At what pressure does Tc (hcp) have a volume per atom of 14.310 Å³, within 0.040 Å³? PBE runs in SIESTA are used to find out. Runs are possible only at 0, 5, 10 and 20 GPa.

Run one: 0 GPa, giving 14.547 Å³.

So far the result is too high, and pressure lowers the volume per atom. That points to 5 GPa, which gives 14.318 Å³. Here the search ends, since the result is within the tolerance.